Finding the biaxial strain in the (010) plane that gives NiCu2Pt (C2/m) the wanted mean nearest-neighbour distance

So here's the problem: for NiCu2Pt (C2/m), what biaxial strain in the (010) plane gives a mean nearest-neighbour distance of 2.53 Å, to within 0.01 Å? We'll work it out with PET-OMat-S calculations in UPET. The set of possible runs is limited to -1.5, 0, +1.5 and +3 %.

We start at 0 % and get 2.55 Å. The value so far is too high. We know that stretching a crystal usually moves its atoms apart, so the next setting should lie on the side that corrects this. That points to -1.5 %, which gives 2.53 Å. So the result falls within the tolerance, and the search is finished after two runs.